Find one of 13 crystals of space group Cmmm whose formation energy is -0.38 eV/atom, within 0.09 eV/atom. You compute the candidates one after another using PBE in VASP 6.6.1. The mean atomic mass is known for all candidates and appears in the following table.

```
candidate   mean atomic mass (u)
CdCo4PbB4                  59.86
Zr5Fe2B2C5                 46.39
Li2AgF4                    28.25
Mn2Cd2N                    69.74
LuSc2Al3O9                 32.65
ZrGa2                      76.89
InTl4AgH8                  74.88
WSiGe                      94.85
BiSbSe2O2                  86.78
NbBiO4                     60.98
ZrTa                      136.09
Sc5InN6                    35.30
Fe3Co2Pt                   80.08
```

Past results for crystals of space group Cmmm guide the search. In these crystals a higher mean atomic mass mostly means a higher formation energy.

ZrTa comes first, with a formation energy of 0.15 eV/atom. Since the value exceeds the target, WSiGe comes next, with a lower mean atomic mass of 94.85 u. It gives -0.10 eV/atom. A straight line through the last two results puts the target at a mean atomic mass of about 48.66 u. Of the candidates left, Zr5Fe2B2C5 comes nearest with 46.39 u, and it gives -0.43 eV/atom. That matches the target of -0.38 eV/atom, and the search ends after three runs.